Search across 11 crystals that contain silicon. Target volume per atom: 24.2 Å³ ± 0.4 Å³. Each candidate is run with GFN1-xTB in tblite.

Mean atomic mass, already available, per candidate:

| candidate | structure | mean atomic mass (u) |
|---|---|---|
| Si3Sn2 | R3m | 64 |
| Si5Sn | P2_1/m | 43 |
| Si3Ge7 | Cm | 59 |
| Si5Ge4SnC2 | Cm | 48 |
| Si3Sn7 | R3m | 92 |
| Si4Ge5Sn | Cm | 59 |
| Si10GeSn5 | P2 | 59 |
| Si3Ge10Sn3 | Imm2 | 73 |
| SiGe7Sn2 | Cm | 77 |
| Si5Sn7 | Cm | 81 |
| Si9SnC2 | P3 | 33 |

Among crystals that contain silicon, earlier results link a higher mean atomic mass to a larger volume per atom in most cases. The search uses this to pick the next candidate. Starting with SiGe7Sn2, the volume per atom comes out as 25.4 Å³. This is too high, so a crystal with a lower mean atomic mass comes next: Si3Ge10Sn3, whose mean atomic mass is 73 u. It gives 25.2 Å³. A straight line through the last two results puts the target at a mean atomic mass of about 53 u. Closest remaining: Si5Ge4SnC2 (48 u), giving 19.0 Å³. Straight-line estimate for mean atomic mass: 69 u. Of the remaining crystals, Si3Sn2 (64 u) comes closest. Result 26.1 Å³. Result too high. Next candidate Si4Ge5Sn, mean atomic mass 59 u, lower than before. Result 23.9 Å³. The result is close enough to 24.2 Å³, so this crystal is the one. Search finished.